At which isotropic strain does the shortest interatomic distance of C (graphite) reach 1.347 Å, within 0.004 Å? This is answered here by calculations with PBEsol in the unnamed code. The runs were limited to -5.18, -4.53, -0.63, 0, +2.2, +2.63 and +3.14 %, and any answer has to be chosen from among these settings.

The first run, at 0 %, gives 1.419 Å. Because stretching the lattice lengthens the bonds, a result that is too high tells us which side to search on. The next run uses -0.63 % and gives 1.410 Å. From the last two runs, a linear estimate places the target at roughly -5.04 %. The next run is at -5.18 %, the closest available setting, and yields 1.346 Å. This is within the tolerance, so the search ends here.